**Strain along [11-20] under uniaxial stress as a means of fixing the mean nearest-neighbour distance of Si3Ge5 (P3m1)**

Target: a mean nearest-neighbour distance of 2.395 Å ± 0.001 Å for Si3Ge5 (P3m1). Parameter varied: strain along [11-20] under uniaxial stress. Method: Tersoff, LAMMPS 22 Jul 2025. The protocol allows calculations at -2.4, -1.6, -0.8 and 0 % and at no intermediate or further settings.

An initial run at 0 % returns 2.399 Å. At this stage the result is too high, and stretching a crystal usually moves its atoms apart. Setting -1.6 % is therefore run next. It gives 2.390 Å. A straight line through the last two runs reaches the target at about -0.71 %. The nearest available setting is -0.8 %, which gives 2.394 Å. This is within the tolerance, and the search ends.